# Solving for share of Ti replaced by Nb: the Sommerfeld coefficient of Ti3Co4Ag (C2/m)

Which share of Ti replaced by Nb yields a Sommerfeld coefficient of 4.827 mJ/(K²·mol of atoms) (within 0.100 mJ/(K²·mol of atoms)) for Ti3Co4Ag (C2/m)? We answer with PBEsol+DMFT calculations in w2dynamics. All structures were relaxed with PBEsol before these calculations. The DMFT results are for the paramagnetic state at 600 K. Only 0, 33.3, 66.7 and 100 % are available as settings for the runs.

At 33.3 %, the first calculation yields 4.074 mJ/(K²·mol of atoms). This falls short of the target, and one point cannot tell the direction. A second run at 100 % gives 5.071 mJ/(K²·mol of atoms). Between 33.3 % and 100 % the value crosses the target, so we pick 66.7 %. The result is 4.785 mJ/(K²·mol of atoms). We accept this result, since it falls within the tolerance around the target 4.827 mJ/(K²·mol of atoms). The search ends after three runs. Interpolating between the runs, exactly 4.827 mJ/(K²·mol of atoms) would occur at about 71.6 %.